**Finding a target band gap for ZrO2 (P4_2/nmc) by varying the biaxial strain in the (001) plane**

Here we search for the biaxial strain in the (001) plane that gives ZrO2 (P4_2/nmc) a band gap of 5.81 eV, with a tolerance of 0.02 eV, by running G0W0@PBE calculations in VASP 6.6.1. The structures used here were relaxed beforehand with PBE, another method. Runs are available at -3.6, -2.4, -1.2 and 0 % and at no other settings.

A first calculation at 0 % yields 5.54 eV. The value from the first run, made at the end of the range, is too low. The remaining settings all lie on one side, so -1.2 % comes next. It yields 5.71 eV. Drawing a straight line through the last two results, we expect the target near -1.9 %. We run at -2.4 %, the closest setting we can use, and get 5.81 eV. That result is close enough to 5.81 eV, and we can stop.